### Solution: choosing among crystals that contain zinc by band gap

Out of 15 crystals that contain zinc, we want the one with a band gap of 1.4 eV, within 0.1 eV. Calculations use WC in GPAW and treat one candidate at a time. Before the calculations, all structures were relaxed with a different method, PBE. The table lists the mean atomic mass of the candidates, which is known in advance.

\begin{tabular}{lr}
\hline
candidate & mean atomic mass (u) \\
\hline
MgZnSiGeO6 (R3) & 29 \\
ZnPb2O3 (Immm) & 88 \\
ZnSe (wurtzite) & 72 \\
V2Zn2O7 (C2/m) & 31 \\
Zn2CrFe (P4/mmm) & 60 \\
ZnSiCl6 (R-3) & 38 \\
MgZnCdO3 (P3m1) & 42 \\
Zn6AlGa3O12 (Pm) & 37 \\
Zn3CdS4 (P3m1) & 55 \\
ZnSnCl6 (R-3) & 50 \\
Zn2SeS (P3m1) & 60 \\
Zn6Al3GaO12 (Pm) & 33 \\
MgZn3O4 (Amm2) & 36 \\
ZnSiN2 (Pna2\_1) & 30 \\
ZnPbS2 (P4/mmm) & 84 \\
\hline
\end{tabular}

For crystals that contain zinc, earlier results suggest a simple rule: a higher mean atomic mass usually means a smaller band gap. We let this rule steer the search.

Starting with ZnSnCl6, we find a band gap of 1.7 eV.

The value exceeds the target. Next is Zn3CdS4, with a higher mean atomic mass, namely 55 u. The calculation gives 1.3 eV.

This is the crystal that meets the target of 1.4 eV, so the search is complete.